The search covers 11 crystals that contain aluminium. Sought: an effective hole mass of 0.596 mₑ within 0.020 mₑ, calculated with PBE+D3(BJ) in GPAW, one candidate per run. The structures used here were first relaxed with PBEsol.

Band gap of each candidate, from earlier calculations:

| candidate | structure | band gap (eV) |
|---|---|---|
| Al3Ga3As5P | Cm | 1.3 |
| Al4BiSb3 | Pmm2 | 1.0 |
| Al5As2P3 | Cm | 1.4 |
| Al3As2P | P3m1 | 1.4 |
| Al7Te10 | R32 | 1.5 |
| Al2In2SbP3 | Cmm2 | 0.4 |
| AlGaInP3 | P3m1 | 1.2 |
| Al2Ag2SeS3 | C2 | 1.7 |
| Al2InAsP2 | I-4m2 | 1.5 |
| Al3AsP2 | Imm2 | 1.5 |
| AlGa2AsP2 | Imm2 | 1.5 |

For crystals that contain aluminium, band gap and effective hole mass have mostly risen together in earlier results: a larger band gap, a larger effective hole mass. Candidates are picked accordingly.

The first candidate, Al3AsP2, gives 0.360 mₑ.

Since the value is below the target, Al2Ag2SeS3 follows, with its larger band gap of 1.7 eV. It gives 0.598 mₑ.

This crystal is the one sought. Search complete.